Screening crystals with the cubic perovskite structure by band gap

The question is which of 10 crystals with the cubic perovskite structure has a band gap of 3.315 eV, to within 0.100 eV. The band gap is calculated for one candidate at a time with GPAW at the MS2 level. The crystal structures had previously been relaxed with r2SCAN. The table below gives the mean atomic mass of each candidate, which is known in advance.

```
candidate  mean atomic mass (u)
SrWO3                     63.89
BaWO3                     73.83
RbMnF3                    39.48
BaSnO3                    60.81
HfCdO3                    67.78
RbNiF3                    40.23
CaWO3                     54.38
ScAlO3                    23.99
KMgF3                     24.08
CsTlCl3                   88.73
```

In earlier results for crystals with the cubic perovskite structure, the mean atomic masses and band gaps have mostly moved in opposite directions, a higher mean atomic mass usually meaning a smaller band gap. The selection follows this pattern.

1. For SrWO3, the first crystal calculated, the band gap is 0.000 eV.
2. The value lies below the target, and RbMnF3, whose mean atomic mass of 39.48 u is lower, is tried next. The result is 3.041 eV.
3. This is too low, so a crystal with a lower mean atomic mass is taken next: KMgF3, whose mean atomic mass is 24.08 u. It gives 7.907 eV.

The search therefore closes here. For the wanted crystal, the evidence gathered thus far and the guiding rule indicate a mean atomic mass somewhere between 24.08 u and 39.48 u, and no remaining candidate has one in that interval. The nearest value obtained was 3.041 eV, for RbMnF3.